### Adjusting the share of Se replaced by S until Gd2SeO2 (P-3m1) has the wanted volume per atom

I search for the share of Se replaced by S that gives Gd2SeO2 (P-3m1) a volume per atom of 17.4 Å³, within 0.1 Å³. The runs use SevenNet-l3i5 in SevenNet 0.13.0. The available runs cover 0, 25, 50, 75 and 100 %, with nothing in between.

My first run is at 25 %. It gives 18.1 Å³. The value is too high. With only one run I cannot tell the direction, so I try 0 % next and get 18.3 Å³. The value gets worse, so the direction is wrong. At 50 %, on the other side, I get 17.8 Å³. From the last two runs, a linear estimate gives about 90 %. The nearest available setting is 100 %, and there I get 17.4 Å³. This lies within the tolerance, so I stop the search.